The target was a minimum direct gap of 0.517 eV for ZnSiN2 (R3m), with a tolerance of 0.010 eV, and the setting to find was the biaxial strain in the (0001) plane. All runs used PBE in GPAW. Only the settings -1.6, -0.8, 0, +0.8 and +1.6 % were available for runs, so I could not check anything in between.

I started at 0 %, which gave 0.586 eV. The value was above the target, but a single run gave no direction, so I tried −0.8 % as well. That gave 0.649 eV. The last two runs, joined by a straight line, pointed to about +0.88 %. The closest setting I could use was +0.8 %, and it gave 0.516 eV. That matched the target of 0.517 eV within the tolerance, so I stopped.